There are 12 crystals of four elements to choose from. We want one with a band gap of 1.91 eV, give or take 0.10 eV. We calculate one candidate at a time with PW91 in GPAW. Before these calculations, the structures had been relaxed with a different method, PBEsol. The table below gives the known mean atomic mass of every candidate.

| candidate | structure | mean atomic mass (u) |
|---|---|---|
| AlGa2In2As5 | Cm | 77.07 |
| PdPtSiGe | Pm | 100.55 |
| Sc2GaInSe6 | R3 | 74.83 |
| Al2CuAgCl8 | P-4 | 42.41 |
| LaAl2BiO6 | R32 | 49.78 |
| CaMn2AsP | I4mm | 51.17 |
| Sc2BiIO4 | P4/mmm | 61.22 |
| Ni2Pt2Si3Ge | Pm | 83.05 |
| Sc2GaInS6 | R3 | 46.68 |
| MgZnGe2O6 | R3 | 33.09 |
| HfTa3NbC5 | Cm | 87.43 |
| TaWMo2N4 | P3m1 | 76.59 |

Earlier results for crystals of four elements show a trend. Those with a higher mean atomic mass mostly have a smaller band gap. I used this to choose the next candidate. The search begins with MgZnGe2O6. Its band gap is 3.02 eV. This is too high. So we pick a crystal with a higher mean atomic mass: LaAl2BiO6, with 49.78 u. It gives 2.76 eV. Since the result is too high, we look for a higher mean atomic mass. Sc2BiIO4 has 61.22 u. Its result is 1.91 eV. This result is within the tolerance, so the search is over. This is the crystal we wanted.